## Screening crystals that contain boron by their density

We are looking for a crystal among 9 crystals that contain boron whose density is 11.35 g/cm³ to within 0.20 g/cm³. The density is calculated for one candidate after another, using MACE-MPA-0 in MACE. The table below gives the known mean atomic mass of each candidate.

```
candidate    structure  mean atomic mass (u)
LaBN2              P-1                    44
InB3P4           P-43m                    34
Co21Pt2B6        Fm-3m                    58
KBH4             F-43m                     9
FeCoB2            Imma                    34
LaPt2B2C        I4/mmm                    94
B5As2P2N           R3m                    28
ScIn6BN8         P-42m                    54
Al2InBSb2P2       Pmm2                    61
```

Our choice was guided by earlier results for crystals that contain boron, which show that those with a higher mean atomic mass mostly also have a higher density.

We start with Co21Pt2B6. Its density is 9.61 g/cm³.

That is too low. The next candidate should have a higher mean atomic mass, so we choose Al2InBSb2P2, with 61 u, and obtain 4.29 g/cm³.

Against the rule of thumb, Al2InBSb2P2 takes us further from the target. The mean atomic mass is clearly not the whole story, but the search goes on. Since we are below the target, we look for a higher mean atomic mass. For LaPt2B2C it is 94 u, and the result is 11.33 g/cm³.

That matches the target of 11.35 g/cm³, and so this crystal is the one sought. The search took three runs in total.